This search aimed to find the strain along [001] under uniaxial stress that brings the minimum direct gap of Si3Ge3N8 (Pm) to 3.38 eV, within 0.01 eV. All runs used LDA in SIESTA 5.4.2. Structure relaxation had been done in advance, with PBE. Runs were only possible at -1, 0, +1 and +2 %.

We started at 0 %, which gave 3.33 eV. Because the value was too low and one run gave no direction, we made a second run at +2 %. It came out at 3.14 eV. This moved away from the target. We went to the other side, to −1 %, and got 3.39 eV. This was close enough to 3.38 eV, which ended the search after three runs. Between the runs, interpolation placed exactly 3.38 eV at about −0.83 %.

The runs described above are collected in the following table, in the order they were made.

```
strain (%),minimum direct gap (eV)
0,3.33
2,3.14
-1,3.39
```